# Looking through crystals of space group C2 that contain sulfur for a given mean nearest-neighbour distance

Which of these 14 crystals of space group C2 that contain sulfur has a mean nearest-neighbour distance of 2.3938 Å, within 0.0100 Å? I answered this with r2SCAN calculations in GPAW 26.7.0, one candidate after another. The mean atomic mass is already known for every candidate and is listed below.

```
candidate     mean atomic mass (u)
AlInHgTe2S2                  94.53
Ge2SnS6                      50.70
SiGeSn2Se4S4                 65.19
K2Hg3Ge2S8                   72.11
Cs2AlGaS4                    61.35
KInP2S7                      40.03
AlGaCu2Se2S2                 55.73
Li2Ga2TeS3                   47.14
Zn4Hg2Te4SeS                107.01
TiGeSn2Se4S4                 66.84
Cd4Hg2Te4SeS                122.69
CaAlInTe2S2                  71.60
ZnAlInTe2S2                  75.21
ZrGeSn2Se4S4                 70.45
```

In earlier results for crystals of space group C2 that contain sulfur, the mean atomic mass and the mean nearest-neighbour distance mostly rise together, with a higher mean atomic mass usually meaning a larger mean nearest-neighbour distance. This guides my choice.

For Cd4Hg2Te4SeS, the first candidate, I get 2.7149 Å. That is too high, so I take a crystal with a lower mean atomic mass: K2Hg3Ge2S8, with 72.11 u. It gives 2.3942 Å. The result is close enough to 2.3938 Å, which makes this the crystal I was after.